My goal was a density of 7.11 g/cm³ for LaLuAl2O6 (R3), within 0.01 g/cm³, by adjusting the biaxial strain in the (0001) plane. I did the calculations in the chgnet package at the CHGNet 0.3.0 level. Any run I do has to be at one of -0.5, 0, +0.5 and +1 %, as no other settings are possible.

The first calculation was at -0.5 %. It came out at 7.20 g/cm³. The value so far was too high. Since stretching a crystal usually lowers its density, I knew which side to go to, and the next run at +0.5 % gave 7.11 g/cm³. That falls within the tolerance, so I did not need further runs. It took two runs in all.